Matching a set effective electron mass within a group of crystals that contain aluminium

Which of 11 crystals that contain aluminium has an effective electron mass of 0.21 mₑ, within 0.02 mₑ? The effective electron mass is calculated for one candidate at a time, with PBE in GPAW 26.7.0. The minimum direct gap of every candidate is known from earlier calculations. It is listed in the following table.

| candidate | minimum direct gap (eV) |
|---|---|
| ScAl2GaS6 (R3) | 1.931 |
| Al3Ga2InSb6 (C2) | 0.381 |
| Al4AsP3 (Amm2) | 1.474 |
| Al2In2SbAs2P (Pmm2) | 0.398 |
| Al2HgS4 (I-4) | 2.129 |
| ZnAl4CdO8 (F-43m) | 3.098 |
| Al2GaSb2P (Cm) | 0.842 |
| Al4N3F3 (C2) | 3.065 |
| Al2CuAgO4 (P-6m2) | 1.831 |
| YAl3O6 (R3) | 4.954 |
| AlN (wurtzite) | 4.034 |

Earlier results for crystals that contain aluminium show that those with a larger minimum direct gap mostly have a larger effective electron mass. This trend guided the choice of candidates.

1. The first calculation, for Al2CuAgO4, gives 0.65 mₑ.
2. The result is too high. The next crystal, Al3Ga2InSb6, has a smaller minimum direct gap of 0.381 eV. It yields 0.03 mₑ.
3. From the last two results, a linear estimate gives a minimum direct gap of about 0.802 eV. The next candidate is Al2GaSb2P, with 0.842 eV. It gives 0.22 mₑ.

This crystal is therefore the one sought.